The task is to find, among 9 crystals of 5 elements, a crystal whose formation energy is −0.79 eV/atom to within 0.08 eV/atom. The formation energy is computed with r2SCAN in VASP, one crystal after another.

From earlier calculations we have the following values of mean nearest-neighbour distance for the candidates.

| candidate | structure | mean nearest-neighbour distance (Å) |
|---|---|---|
| BaCaZrHfO6 | F-43m | 2.235 |
| HfTiTaNbN4 | P2/m | 2.188 |
| Co4CuIrWMo | Pm | 2.501 |
| CuAgHgGeTe4 | Ama2 | 2.618 |
| Al8Ga2SbAs5P4 | C2 | 2.423 |
| Ni2PdPtSi2Ge2 | Pm | 2.356 |
| AlGa10InSb8As4 | P1 | 2.551 |
| Li4V2WMoO8 | P-1 | 2.030 |
| RbCdCO3F | P-6m2 | 1.792 |

In earlier work on crystals of 5 elements, crystals with a larger mean nearest-neighbour distance mostly had a higher formation energy. We rely on this trend, within crystals of 5 elements, to pick the next candidate.

1. The first calculation, for BaCaZrHfO6, gives −3.60 eV/atom.
2. With the value too low, the next choice is CuAgHgGeTe4, which has a larger mean nearest-neighbour distance of 2.618 Å and gives −0.08 eV/atom.
3. Fitting a straight line to the last two results points to a mean nearest-neighbour distance of about 2.541 Å. The nearest candidate left is AlGa10InSb8As4 with 2.551 Å, and we find −0.28 eV/atom.
4. The linear estimate through the last two points is a mean nearest-neighbour distance of about 2.380 Å. We calculate Ni2PdPtSi2Ge2, whose mean nearest-neighbour distance of 2.356 Å is closest, and get −0.44 eV/atom.

At this point the search has to stop. We were aiming for −0.79 eV/atom, and the rule we followed, together with what the calculations gave, narrows the mean nearest-neighbour distance to between 2.235 Å and 2.356 Å. No untried candidate sits in that interval. Of all four runs, the one for Ni2PdPtSi2Ge2 came nearest, at −0.44 eV/atom.